### Which of the crystals that contain boron reaches a target maximum zone-centre phonon frequency without LO shift

Calculations with PET-OMAD-S, run in UPET, are made one candidate at a time to find which of 10 crystals that contain boron reaches a maximum zone-centre phonon frequency without LO shift of 487 cm⁻¹, within 20 cm⁻¹.

The table lists the mean nearest-neighbour distance of each candidate, taken from earlier calculations.

\begin{tabular}{lrr}
\hline
candidate & structure & mean nearest-neighbour distance (Å) \\
\hline
ZrB2 & P6/mmm & 2.06 \\
Sc2In2BN5 & R3m & 2.16 \\
GaBAs2 & R3m & 2.17 \\
Ga4InBN6 & Cm & 1.83 \\
ScAlBN3 & P3m1 & 1.76 \\
YInB2N4 & Pmm2 & 1.66 \\
GaCu2BTe4 & I-4 & 2.40 \\
GaCu2Si2B & P-6m2 & 2.32 \\
InBP2 & R3m & 2.12 \\
B3AsN2 & I-4m2 & 1.69 \\
\hline
\end{tabular}

Within crystals that contain boron, those with a larger mean nearest-neighbour distance have mostly shown a lower maximum zone-centre phonon frequency without LO shift in earlier results, and this guides the search.

1. The first candidate is YInB2N4, and its maximum zone-centre phonon frequency without LO shift comes out as 1118 cm⁻¹.
2. Since the value is too high, we turn to GaCu2BTe4, with a larger mean nearest-neighbour distance of 2.40 Å. The result is 496 cm⁻¹.

This crystal meets the target within the tolerance, which ends the search after two runs.